**Finding the pressure that gives AlGaIn2AsP3 (Pmm2) a chosen minimum direct gap**

At what pressure does the minimum direct gap of AlGaIn2AsP3 (Pmm2) come to 0.903 eV, within 0.010 eV? I answered this with PBE+D3 calculations in Quantum ESPRESSO. The geometries come from an earlier relaxation with PBE. In practice, runs were possible at the following settings and no others: 0, 1, 2 and 3 GPa.

Starting at 0 GPa gives a value of 0.812 eV. The first run used the setting at one end of the available range, and the value it gave was too low. This meant that only the settings on one side of it were left to try, so the next run used 1 GPa, which gave 0.901 eV. Since this is within the tolerance, the search stopped at this point, having taken two runs.